Tuning the density of Ba2ZrHfO6 (P4/mmm) by pressure

At which pressure does the density of Ba2ZrHfO6 (P4/mmm) reach 7.48 g/cm³, within 0.01 g/cm³? Calculations with PBEsol in VASP 6.6.1 answer the question. Calculations are available only at 0, 1.5, 3, 4.5 and 6 GPa.

The calculation at 0 GPa, the first in the series, gives 7.36 g/cm³. So far the value is too low. It is known that pressure raises the density, and this points to 1.5 GPa as the next setting. The calculation there gives 7.43 g/cm³.

By a linear estimate from the last two runs, the target lies at about 2.6 GPa. The closest setting that can be used is 3 GPa, and it gives 7.49 g/cm³. Since the value is now within the tolerance, no further runs are needed. The search took three runs in all.